For Si3N4 (P6_3/m), we seek the strain along [0001] under uniaxial stress at which the c-axis lattice thermal conductivity at 300 K comes to 253.11 W/(m K) within 0.90 W/(m K), using PET-OMat-S calculations in UPET 0.3.1. Calculations are available only at -2, -1, 0, +1 and +2 %, so the answer must be chosen from these settings.

In the first run, at 0 %, the value obtained is 241.26 W/(m K). With the value below the target and no slope available from one run, a second run is made at −1 %, giving 245.77 W/(m K). A straight line through the two latest results gives about −2.6 % for the target. The nearest available setting, −2 %, yields 253.32 W/(m K). This meets the target of 253.11 W/(m K) within the tolerance, and no further runs are needed.